# Adjusting thickness of a film with (001) faces to reach a chosen density of states near the Fermi level in TiSi (Pnma)

Question: at which thickness of a film with (001) faces does the density of states near the Fermi level of TiSi (Pnma) reach 0.86 states/eV per atom, within 0.02 states/eV per atom? Calculations with PBE in VASP 6.6.1 are used to find out. All calculations start from structures relaxed with PBEsol. The available settings are 5, 7.4, 9.9 and 12.4 Å, and no others can be run.

At 7.4 Å the result is 1.04 states/eV per atom.

The value is above the target. To learn the direction, 12.4 Å is tried next and gives 0.78 states/eV per atom.

With the target bracketed by 7.4 Å and 12.4 Å, 9.9 Å is tried and gives 0.85 states/eV per atom.

Close enough to 0.86 states/eV per atom. Stopped after three runs.